Calculations with PET-OMAD-S in UPET were used to determine at which strain along [010] under uniaxial stress the uniaxial stress of Si8GeSn3 (Cm) comes to 1.06 GPa, within 0.20 GPa. Runs are available at -2, -1, +1 and +2 % and at no other settings, which means the setting in question can only be one of these.

The search begins at −1 %, where the result is −1.01 GPa. It is known that more stretching needs more tensile stress. With the current value too low, this pointed the search toward +2 %, and the run there gave 1.86 GPa.

A linear estimate from the last two results places the target near +1.2 %. The closest setting available is +1 %, where the value is 0.94 GPa. That is close enough to 1.06 GPa to fall within the tolerance, and no further runs were needed.